### Which pressure gives V2GeSn (Pmmm) the wanted lattice parameter b

At which pressure does V2GeSn (Pmmm) reach a lattice parameter b of 4.05 Å, to within 0.01 Å? This is settled by PET-OMat-S calculations run in UPET 0.3.1. Of all possible settings, only 0, 4, 8 and 12 GPa can be used in a run.

At 0 GPa, the first calculation returns 4.08 Å. With the value too high and the fact that pressure usually shortens the lattice parameters, 4 GPa is the next setting to run. It yields 4.05 Å. Close enough to 4.05 Å. Done after two runs.